Effect of biaxial strain in the (001) plane on the in-plane stress of Ba2TiSnO6 (P4/mmm), with a target value in view

Using PBE in VASP, I look for the biaxial strain in the (001) plane at which Ba2TiSnO6 (P4/mmm) reaches an in-plane stress of 3.25 GPa, within 0.40 GPa. Available settings: -1.6, -0.8, +0.8 and +1.6 %. Calculations at other settings are not possible.

Run one, at +1.6 %: 4.31 GPa. Result so far: too high. It is known that more stretching needs more tensile stress, which points to +0.8 %. That run gives 2.25 GPa. The search ends without a match. Results for +0.8 % and +1.6 %, adjacent settings, fall on either side of 3.25 GPa, and both are outside the tolerance. +0.8 % comes closest at 2.25 GPa. Interpolating linearly between them, I estimate the target setting at about +1.19 %.